**Control of the pressure to set the density of Fe2NiSi (F-43m)**

For Fe2NiSi (F-43m), the pressure required for a density of 7.344 g/cm³ within 0.040 g/cm³ is located by successive PET-OMat-S runs in UPET. Calculations are available only at the following settings: 0, 5, 10, 15 and 20 GPa.

The first run, at 20 GPa, gives 8.070 g/cm³. It is known that pressure raises the density. As the value so far is too high, the search moves to 10 GPa, which gives 7.734 g/cm³. A linear fit to the two most recent results places the target near -1.6 GPa. At 0 GPa, the nearest setting available, the result is 7.367 g/cm³. With this result inside the tolerance, the search concludes after three runs.